**Biaxial strain in the (0001) plane required for a given volume per atom in Zr2W2C3 (R3m)**

Target: volume per atom of Zr2W2C3 (R3m) equal to 12.40 Å³, within 0.01 Å³. The biaxial strain in the (0001) plane needed is found from PBEsol calculations in the unnamed code. Only the settings -0.5, 0, +0.5 and +1 % are available for calculation.

Run 1, at 0 %: 12.43 Å³. Because stretching a crystal usually gives it more volume, and the value obtained so far is too high, the search was moved to -0.5 %. This run gave 12.36 Å³. No setting meets the tolerance. The target of 12.40 Å³ lies between the results for -0.5 % and 0 %, which are neighbouring settings, but neither result is close enough. The closest is 0 %, with 12.43 Å³. A straight line between the two results reaches the target at about -0.21 %.